## Which of the crystals that contain indium has the wanted minimum direct gap

To find which of 10 crystals that contain indium had a minimum direct gap of 1.241 eV (tolerance 0.060 eV), I calculated the minimum direct gap candidate by candidate using GPAW 26.7.0 with HSE06@PBE. All structures had been relaxed with PBEsol first, and the calculations here were done on those. The table below gives the known mean atomic mass of each candidate.

```
candidate    structure  mean atomic mass (u)
Al2GaInN4       P4/mmm                  36.8
Al2InSb2As          Cm                  81.2
AlInSe3           C2/m                  75.7
Cs2InAgCl6       Fm-3m                  70.1
AlGa3In2N6        P3m1                  45.8
Al2GaInAs3P       Amm2                  61.8
Al3In2Sb2P3         Cm                  64.7
Ga4InBN6          P3m1                  40.7
In2AsP              Cm                  83.9
In2S3             R-3c                  65.2
```

In earlier results for crystals that contain indium, the minimum direct gap was mostly smaller when the mean atomic mass was higher, which I used to pick the next candidate.

I started with Al2GaInN4, which gave 3.524 eV. Since the value was too high, I went for In2AsP, with a higher mean atomic mass of 83.9 u. It came out at 0.762 eV. The last two points, on a straight line, pointed to a mean atomic mass of about 75.7 u. Among the remaining crystals, AlInSe3 with 75.7 u was closest. It gave 0.863 eV. A straight line through the last two results put the target at a mean atomic mass of about 45.0 u. Of the crystals left, AlGa3In2N6 came nearest (45.8 u), and it gave 1.622 eV. Joining the last two results with a straight line gave about 60.8 u for the mean atomic mass needed. I picked Al2GaInAs3P (61.8 u), the nearest one left, and got 1.226 eV. With this crystal inside the tolerance, the search was complete after five runs.